Finding the pressure that gives KBrO3 (R3m) a chosen mean nearest-neighbour distance

The task: find the pressure at which KBrO3 (R3m) has a mean nearest-neighbour distance of 1.908 Å, within 0.001 Å. We calculate with r2SCAN in VASP. Runs are available at 0, 1.5, 3 and 4.5 GPa and at no other setting, so the answer must be one of these.

The first run, at 0 GPa, gives 1.915 Å. The last value is too high, and pressure usually brings the atoms closer together. So we step to 1.5 GPa, where the calculation returns 1.912 Å. We fit a straight line to the last two runs and read off about 3.5 GPa. The run at 3 GPa, nearest to that, gives 1.908 Å. This is within the tolerance, so the search stops here.